This study addressed the pressure required for a lattice parameter a of 3.1757 Å in GaInN2 (R-3m), within 0.0040 Å. The lattice parameter a was calculated with optB88-vdW using SIESTA. Only the settings 0, 4, 8 and 16 GPa were available for the calculations.

A first calculation was performed at 0 GPa and yielded 3.2011 Å.

It is known that pressure usually shortens the lattice parameters. As the current value was too high, 8 GPa was tried next and yielded 3.1537 Å.

A linear estimate based on the last two runs gave about 4.3 GPa, and the next calculation was made at the nearest setting, 4 GPa. It gave 3.1761 Å.

This met the target of 3.1757 Å within the tolerance, completing the search after three runs.